# Search over share of Hf replaced by Ta for the wanted density of Hf8C5 (R-3m)

We want the share of Hf replaced by Ta at which the density of Hf8C5 (R-3m) comes to 12.534 g/cm³, give or take 0.100 g/cm³, and we are finding it with MACE-MPA-0 in MACE. For now, the set of settings we can run is limited to 0, 12.5, 62.5, 87.5 and 100 %.

Starting from 100 %, we get 14.819 g/cm³. A value that is too high from the very end of the range narrows things down to one side. Our next run therefore used 87.5 %, and it returned 14.526 g/cm³. Following a straight line through the last two runs, the target should be near 3 %. At 0 %, the nearest setting available, we get 12.504 g/cm³. That result falls inside the tolerance, which completes the search.